The question addressed was which of 13 crystals of space group C2/m attains a minimum direct gap of 2.96 eV, within 0.10 eV. The minimum direct gap was calculated successively for single candidates, using HSE06@PBE with GPAW 26.7.0. The crystal structures had been relaxed beforehand with PBEsol. Known values of the mean atomic mass for the candidates are listed as follows.

| candidate | mean atomic mass (u) |
|---|---|
| YGaO3 | 41.33 |
| GaAl3N4 | 25.84 |
| Pb7TeSe6 | 146.56 |
| CdPb5Te6 | 159.50 |
| AgBiO2 | 87.21 |
| Cs2LiGaH4F2 | 38.45 |
| Si4Ge | 36.99 |
| PbSbS2Br | 94.60 |
| LaTaGe2O6 | 56.11 |
| Lu2Pb2O7 | 79.67 |
| HfSiGe4N8 | 43.51 |
| LaTaSn2O6 | 65.33 |
| LaTaPb2O6 | 83.03 |

The selection is guided by earlier results for crystals of space group C2/m, in which a higher mean atomic mass mostly went with a smaller minimum direct gap. A first calculation for Cs2LiGaH4F2 gave 3.60 eV. A result above the target was obtained, so LaTaSn2O6 was selected, having a higher mean atomic mass of 65.33 u. The calculation gave 3.02 eV. The target of 2.96 eV is thus met within the tolerance, and the search is concluded after two runs.